# Finding the biaxial strain in the (0001) plane that gives PdS (NiAs type) the wanted in-plane stress

Goal: find the biaxial strain in the (0001) plane at which PdS (NiAs type) has an in-plane stress of 2.9 GPa, give or take 0.4 GPa. Method: LDA in SIESTA 5.4.2. Calculations were possible at -2, -1, +1 and +2 %, and at no other settings.

Starting point +1 %, result 1.8 GPa. The value so far is too low. Since more stretching needs more tensile stress, the next run goes to +2 %, which gives 3.7 GPa. Between +1 % and +2 % there is no other setting, and the target of 2.9 GPa sits between their results. Neither is within the tolerance. The nearer one is +2 %, giving 3.7 GPa. Drawing a straight line between the two gives about +1.6 % for the target.